We look for the biaxial strain in the (001) plane that brings the band gap of ZrHfTiGeO8 (I-4) to 3.213 eV, within 0.008 eV, using PBEsol calculations in VASP 6.6.1. Only the settings 0, +0.8, +1.6 and +2.4 % are available for calculation.

Starting at +1.6 %, we get 3.105 eV. That is too low, and one run does not show which way to go, so we try +2.4 %. It gives 3.046 eV. A linear estimate from the last two results points to about +0.14 %. We run the closest setting, 0 %, and get 3.209 eV. This result lies close enough to the target of 3.213 eV, and the search ends after three runs.